We searched 10 crystals of space group P-3m1 that contain oxygen for one with an elastic constant C12 of 20 GPa (within 3 GPa). Candidates were calculated one after another with PBEsol in VASP. The formation energy of each candidate was already known from earlier calculations and is listed below.

```
candidate   formation energy (eV/atom)
Gd2O3                           -3.558
Sr3HfTi2O9                      -3.342
Y2O3                            -3.653
K3NaTe2O8                       -1.430
Sc2GaInO6                       -2.558
Mg3ZnSi2O8                      -2.638
AlGaCu2O4                       -1.773
BaSnP2O8                        -2.431
Mg4ZnCdO6                       -2.267
Sr3ZrTi2O9                      -3.306
```

We used a trend from earlier results for crystals of space group P-3m1 that contain oxygen: those with a higher formation energy mostly have a lower elastic constant C12.

For Mg4ZnCdO6, the first candidate, the result was 97 GPa.

Since the result was too high, we chose K3NaTe2O8, with a higher formation energy (-1.430 eV/atom). Its result was 21 GPa.

The result was within the tolerance, and the search ended with this crystal.